## Picking a crystal by change in volume per atom from among sulfur-doped crystals

Let's find a crystal among 13 sulfur-doped crystals whose change in volume per atom is 4.56 %, within 0.30 %. We run VASP 6.6.1 with PBEsol on one candidate at a time.

We start from what earlier calculations tell us about the distance to the site's neighbours of each candidate:

| candidate | crystal structure | defect | mean distance to neighbours (Å) |
|---|---|---|---|
| La2SeO2 | P-3m1 | S-doped, cell of 30 atoms | 3.056 |
| AlIn5N6 | P3m1 | S-doped, cell of 36 atoms | 2.498 |
| Nb2MoN3 | P-6m2 | S-doped, cell of 24 atoms | 2.323 |
| In2Pd3PCl | R3m | S-doped, cell of 28 atoms | 2.296 |
| MgAgSb | half-Heusler | S-doped, cell of 24 atoms | 2.776 |
| Al4In4AsP7 | P2 | S-doped, cell of 32 atoms | 2.532 |
| InN | rock salt | S-doped, cell of 32 atoms | 2.521 |
| AgBr | rock salt | S-doped, cell of 32 atoms | 2.528 |
| Li3PO4 | Pmn2_1 | S-doped, cell of 32 atoms | 1.998 |
| NaAgBr2 | R-3m | S-doped, cell of 28 atoms | 2.699 |
| WB2 | P6_3/mmc | S-doped, cell of 24 atoms | 1.981 |
| CaH12I2O6 | P321 | S-doped, cell of 42 atoms | 2.347 |
| MgCdTe2 | P3m1 | S-doped, cell of 36 atoms | 2.554 |

Among sulfur-doped crystals, earlier results show that a larger distance to the site's neighbours mostly comes with a smaller change in volume per atom. This guides which candidate we try next.

1. The first candidate is S-doped La2SeO2, which gives -0.75 %.
2. This is below the target. The next crystal is S-doped InN, whose distance to the site's neighbours of 2.521 Å is smaller. It gives 4.38 %.

This result is close enough to 4.56 %, which makes it the crystal we were after.